### Identification of a crystal of prescribed formation energy among crystals of space group C2

A formation energy of −2.07 eV/atom, to within 0.08 eV/atom, is sought among 14 crystals of space group C2. One candidate at a time is calculated with PBE in GPAW. The following table gives the mean atomic mass, already known, for every candidate.

| candidate | mean atomic mass (u) |
|---|---|
| Si2SnO6 | 30.10 |
| In5Sb2As3 | 104.24 |
| In2Ag2SeS3 | 77.57 |
| Ta3NbGe2Se2 | 117.37 |
| AgAu3As4O12 | 59.52 |
| In2Cu2Te3S | 96.45 |
| Zr3Hf3Si2O16 | 46.72 |
| Ga5Sb2As3 | 81.69 |
| In2HgAs2Br2 | 105.70 |
| Al5Sb2As2P | 55.92 |
| ZrTaSi2Ge2 | 78.93 |
| Zr3Si3N8 | 33.57 |
| Al5Sb2As3 | 60.32 |
| Si2CO6 | 18.24 |

Among crystals of space group C2, those with a higher mean atomic mass have mostly been found to have a higher formation energy as well. The choice is guided accordingly.

For Zr3Si3N8, the first candidate, a formation energy of −1.09 eV/atom is calculated. Too high a value calls for a lower mean atomic mass, and Si2CO6, with 18.24 u, is calculated next, yielding −2.05 eV/atom. This is the crystal that was sought, and the search ends after two runs.